The aim is to find the pressure that brings the density of Sc2ZnSnO6 (P-6m2) to 5.10 g/cm³ within 0.02 g/cm³, using PET-OMat-S calculations performed in UPET 0.3.1. The available runs are restricted to the settings 0, 2, 4 and 8 GPa.

The initial run is made at 8 GPa and gives 5.17 g/cm³. As the current value is too high and pressure raises the density, the search moves to 2 GPa. The result there is 4.99 g/cm³. A linear estimate from the last two runs places the target near 5.7 GPa. The closest setting available, 4 GPa, yields 5.05 g/cm³. No setting meets the tolerance. The target of 5.10 g/cm³ lies between the results for the neighbouring settings 4 GPa and 8 GPa, but neither is close enough. The nearer of the two is 4 GPa, with 5.05 g/cm³. Linear interpolation between the two results reaches the target at about 5.7 GPa.